Runs with PET-OMAD-S in UPET 0.3.1 determine at which share of P replaced by N the mean nearest-neighbour distance of InP (zinc blende) equals 2.2212 Å, within 0.0200 Å. We can run calculations only at 0, 25, 50, 75 and 100 %.

The first run, at 50 %, gives 2.2930 Å.

To find the direction after a result above the target, we run at 75 % and obtain 2.2330 Å.

The target of 2.2212 Å is met within the tolerance, so no further run is needed.